The search covers 9 crystals of space group P6_3mc, looking for one with a minimum optical phonon frequency of 27.0 cm⁻¹, within 3.0 cm⁻¹. Each candidate is calculated separately with PET-MAD-S 1.6+D3(BJ) in UPET.

The following table lists the mean nearest-neighbour distance of the candidates, known from earlier calculations.

| candidate | mean nearest-neighbour distance (Å) |
|---|---|
| BiTeF | 2.69 |
| HfSiC2 | 1.94 |
| TiSiC2 | 1.91 |
| LaTeCl | 3.02 |
| BiTeI | 3.12 |
| BiTeBr | 3.05 |
| BiTeCl | 2.99 |
| CaAlAsO | 2.07 |
| In2SeS | 2.58 |

A pattern from earlier results for crystals of space group P6_3mc helps here: those whose mean nearest-neighbour distance is larger mostly have a minimum optical phonon frequency that is lower.

First up is BiTeF, which gives 12.3 cm⁻¹. That is too low, so the next candidate should have a smaller mean nearest-neighbour distance: In2SeS, at 2.58 Å. It gives 19.9 cm⁻¹. The result lies below the target. We move to a crystal with a smaller mean nearest-neighbour distance, CaAlAsO (2.07 Å), and get 84.3 cm⁻¹. After three runs, the search stops here. The pattern in the data, together with the rule behind the search, places the wanted mean nearest-neighbour distance somewhere between 2.07 Å and 2.58 Å. None of the remaining candidates lies in that interval, and the best result so far is 19.9 cm⁻¹, for In2SeS.